This section reports on a search for the biaxial strain in the (0001) plane at which Al5BN6 (R3) attains a minimum direct gap of 4.21 eV, with a tolerance of 0.01 eV. All runs use PBEsol in Quantum ESPRESSO. Only the settings -0.5, 0, +0.5 and +1 % are open to calculation in the present work.

The initial run was made at -0.5 % and produced 4.39 eV. The first run used the setting at one end of the range, and its value came out too high. That leaves only the settings on one side, so 0 % is tried next. It gives 4.30 eV.

On a straight-line estimate through the last two results, the target lies at about +0.50 %. The next run was therefore made at +0.5 %, the nearest possible setting, and gave 4.21 eV. The search is therefore complete, having required three runs in total.